Finding the biaxial strain in the (0001) plane that gives AlN (wurtzite) the wanted band gap

This page tracks a search: what biaxial strain in the (0001) plane brings the band gap of AlN (wurtzite) to 3.923 eV, to within 0.040 eV? The calculations use revPBE in FLEUR. We take the structures from an earlier relaxation with PBEsol. Only -1.2, 0, +1.2 and +2.4 % are available as settings for the runs.

We begin with −1.2 %, which gives 4.393 eV.

We begin at the edge of the range and get a value that is too high. This leaves one direction open, so we continue with 0 % and obtain 4.151 eV.

The linear estimate from the last two runs points to about +1.1 %, so we run the nearest setting, +1.2 %, and get 3.908 eV.

That is within the tolerance, so no further runs are needed.